For MgTiO3 (R-3), we look for the pressure that gives a minimum direct gap of 3.692 eV within 0.005 eV. The minimum direct gap is calculated with PBEsol, using Quantum ESPRESSO 7.5. The available settings are 0, 3, 6 and 9 GPa. Values between them cannot be run.

Starting at 3 GPa, the calculation gives 3.677 eV. The result is too low, and one point does not give a direction. A second run at 0 GPa gives 3.645 eV.

Since the result moved the wrong way, we change direction and run at 6 GPa. The result is 3.704 eV. The search ends without a match. The target of 3.692 eV lies between the results for the neighbouring settings 3 GPa and 6 GPa, but neither result is within the tolerance. The closer of the two is 6 GPa, with 3.704 eV. A straight line between the two results reaches the target at about 4.7 GPa.